The 15 candidates are crystals that contain aluminium, and the aim is a volume per atom of 9.811 Å³ within 0.060 Å³. Calculations use rigid-ion Morse in LAMMPS, one candidate per run. Each candidate's mean atomic mass is known from the start. The values are as follows.

```
candidate	structure	mean atomic mass (u)
Al2O3	P-4m2	20.39
Al2SiO5	P-1	20.26
BaAl2SnO6	P4/mmm	40.60
MgZnAl4O8	Cm	23.26
Al2Co3GeO8	Imm2	30.81
ScAlO3	R3c	23.99
Sr3Al2O6	I4/mmm	37.53
SrAl2SnO6	R32	35.63
SrAl2SnO6	Imm2	35.63
Al2NiO4	spinel	25.24
MgTiAl2O6	P4/mmm	22.21
Al2SnO5	Cmcm	31.58
SrAl2SnO6	I-42m	35.63
LiAlO2	P6_3/mmc	16.48
Al4SnO8	C2/m	27.28
```

Among crystals that contain aluminium, a higher mean atomic mass has mostly gone with a larger volume per atom in earlier results. The choice is guided by this. First candidate: MgZnAl4O8. Result: 9.584 Å³. Below target, so the next candidate has a higher mean atomic mass: Al2NiO4 at 25.24 u, giving 9.366 Å³. The result for Al2NiO4 moved away from the target, against the rule of thumb. So the mean atomic mass is not all that counts. The search continues. To bring the result up, Al2Co3GeO8 is calculated next, with a higher mean atomic mass of 30.81 u. It gives 9.822 Å³. This crystal is the one sought, and the search ends.